# Picking a candidate from crystals of three elements with a given formation energy

The question is which of 11 crystals of three elements has a formation energy of -1.57 eV/atom, within 0.02 eV/atom. The formation energy is calculated with LDA in VASP, one candidate at a time.

Previous calculations have already provided the mean nearest-neighbour distance of all candidates, as shown here:

| candidate | mean nearest-neighbour distance (Å) |
|---|---|
| K2Ge2Se5 (C2/c) | 2.530 |
| Sn4Se3S5 (R3m) | 2.592 |
| Ti4Si3Ge (R3) | 2.564 |
| HfTiGe2 (P-6m2) | 2.723 |
| Cd2SeS (P3m1) | 2.530 |
| GeSnS2 (P4/mmm) | 2.761 |
| AgAuPd2 (Cmmm) | 2.712 |
| GeSb2S4 (I-4m2) | 2.662 |
| Al2CoPt (Heusler) | 2.541 |
| ZrNb4N5 (R-3m) | 2.186 |
| Ta4Se7S (P3m1) | 2.552 |

Earlier results for crystals of three elements show that those with a larger mean nearest-neighbour distance mostly have a higher formation energy. That is a useful guide when choosing the next candidate.

For GeSnS2, the first one tried, the formation energy is -0.41 eV/atom. Too high. A smaller mean nearest-neighbour distance should help, so ZrNb4N5 is next, with a mean nearest-neighbour distance of 2.186 Å, and it gives -1.58 eV/atom. The answer is ZrNb4N5, with -1.58 eV/atom, found after two runs.